# Pressure as a means of setting the mean nearest-neighbour distance of MgZnO2 (P3m1)

Calculations with PBEsol+U, run in Quantum ESPRESSO, are used to locate the pressure at which the mean nearest-neighbour distance of MgZnO2 (P3m1) comes to 1.9642 Å, with a tolerance of 0.0010 Å. Calculations are available at 0, 1.5, 3 and 6 GPa and at no other settings.

At 6 GPa, the starting point, the result is 1.9483 Å. With the current result too low, the next step follows from the fact that pressure usually brings the atoms closer together. That step is 3 GPa, and its value is 1.9611 Å. Since the value moved towards the target without getting there, 0 GPa, further in the same direction, is tried next and gives 1.9753 Å. At 1.5 GPa, between 0 GPa and 3 GPa, whose results enclose the target, the calculation gives 1.9680 Å. Although the results for the neighbouring settings 1.5 GPa and 3 GPa enclose the target of 1.9642 Å, both remain outside the tolerance. The best of them is 3 GPa, which gives 1.9611 Å. By linear interpolation the target would be reached at about 2.3 GPa.